The aim is to find the strain along [001] under uniaxial stress that gives ZrO2 (P4_2/nmc) a minimum optical phonon frequency of 138.09 cm⁻¹, within 1.00 cm⁻¹. This is worked out with a series of calculations using PBEsol in SIESTA 5.4.2. Runs are possible at -3, -1.5, 0, +1.5 and +3 %, and at no other settings.

The search opens at +1.5 %, with a result of 96.17 cm⁻¹. The value is below the target, and it is not yet clear which way the setting should change. At 0 % the result is 127.23 cm⁻¹. The step was in the right direction but too short, so we go on to -1.5 % and get 137.64 cm⁻¹. This is close enough to the target of 138.09 cm⁻¹, and the search stops.

Here is the full list of runs, set out in the order in which they were made.

| strain (%) | min. optical phonon at Γ (cm⁻¹) |
|---|---|
| 1.5 | 96.17 |
| 0 | 127.23 |
| -1.5 | 137.64 |